Calculations with MEAM in LAMMPS are used to find the share of Pt replaced by Ni at which the lattice parameter a of Pt (fcc) equals 3.625 Å to within 0.020 Å. Within this work, runs are possible at 0, 25, 75 and 100 % and at no other settings.

With 25 % as the first setting, the result is 3.833 Å. The value is too high. Which way to move is not yet known from one run, so 100 % is tried next and gives 3.521 Å. The last two runs, joined by a straight line, place the target at about 75 %. At 75 %, the nearest setting to that, the result is 3.630 Å. Since this result is close enough to the target of 3.625 Å, the search ends.